The aim is to find the biaxial strain in the (0001) plane at which the mean nearest-neighbour distance of Ta2Nb3C5 (R-3m) reaches 2.2287 Å, within 0.0007 Å. Calculations with PET-OMat-S in UPET 0.3.1 are used to answer this. The choice is limited to -1, -0.5, 0, +0.5 and +1 %, because runs were possible only at these settings.

The search begins at 0 %, and the result there is 2.2323 Å. Up to this point the value was too high. It is known that stretching a crystal usually moves its atoms apart, so the search moved to -1 % and obtained 2.2256 Å. A straight line through the last two runs reaches the target at about -0.54 %. The nearest available setting is -0.5 %, which gives 2.2289 Å. The result lies close enough to 2.2287 Å to count as a match, and the search stopped here.